At what pressure does the volume per atom of LiBr (rock salt) reach 15.144 Å³, within 0.300 Å³? Calculations with PBEsol in VASP 6.6.1 answer this. Runs are possible only at 0, 5, 10, 15 and 20 GPa.

At 5 GPa, the result is 17.385 Å³.

The value so far is too high. Since pressure lowers the volume per atom, the next setting is 10 GPa. It gives 15.966 Å³.

A linear estimate from the last two points gives about 12.9 GPa. We run the closest available setting, 15 GPa, and get 14.966 Å³.

That is within the tolerance, so no further run is needed. Total: three runs.